**Band gap of MgZnCdO3 (P3m1) as a function of strain along [0001] under uniaxial stress**

At which strain along [0001] under uniaxial stress does the band gap of MgZnCdO3 (P3m1) come to 0.80 eV, within 0.01 eV? The question is addressed by calculations with r2SCAN, carried out in Quantum ESPRESSO 7.5. Before these calculations, all structures had been relaxed using PBE. Runs can be carried out at 0, +1.5, +3 and +4.5 %, and at no other settings.

A first calculation is made at 0 % and gives 0.89 eV.

Because the opening run at the extreme end of the range already produced a value above the target, the search could move in one direction only. At +1.5 % the result was 0.85 eV.

A straight line through the last two runs reaches the target at about +3.4 %. The nearest available setting is +3 %, which gives 0.80 eV.

The result is close enough to the target value of 0.80 eV, so the search ends after three runs.